Which share of Zr replaced by Ti gives ZrC (rock salt) an entropy at 298 K of 14.8 J/(K·mol of atoms), allowing 0.2 J/(K·mol of atoms)? The answer comes from calculations with PET-OMAD-S, run in UPET 0.3.1. Runs can only be done at 0, 25, 50, 75 and 100 %. Nothing in between is available.

The search begins at 50 %, with a result of 15.8 J/(K·mol of atoms). This is too high, and a single run does not show which way to go. A second run at 0 % gives 17.2 J/(K·mol of atoms). Joining the last two results by a straight line gives about 86 % for the target. At 75 %, the nearest setting, the result is 14.8 J/(K·mol of atoms). That is close enough to the target of 14.8 J/(K·mol of atoms), so the search stops here after three runs.